Picking one of the crystals of space group C2/m to match a longitudinal speed of sound

Among 11 crystals of space group C2/m, I searched for a longitudinal speed of sound of 2.8 km/s within 0.2 km/s, running MACE-MPA-0 in MACE for one candidate at a time. Known mean nearest-neighbour distances from earlier calculations, per candidate:

| candidate | mean nearest-neighbour distance (Å) |
|---|---|
| CoCu2 | 2.4523 |
| CdCu2SnO4 | 1.9401 |
| Na4PtRuSb4 | 2.8427 |
| ThBaTe4 | 3.1914 |
| In4PIO4 | 2.2872 |
| Pd2W3Si4 | 2.5281 |
| KHf2RuO6 | 2.0596 |
| Zr2Si3GeN8 | 1.8877 |
| Ta3AlC4 | 2.1923 |
| LaYRu4Sb4 | 2.7326 |
| KSn2BiO6 | 2.1058 |

Previous results for crystals of space group C2/m say that a larger mean nearest-neighbour distance mostly means a lower longitudinal speed of sound, at least within this group. The search relies on that. LaYRu4Sb4 first: 4.2 km/s. That is above target. Next is ThBaTe4, with a larger mean nearest-neighbour distance of 3.1914 Å. Result: 2.8 km/s. This crystal meets the target within the tolerance. Total: two runs.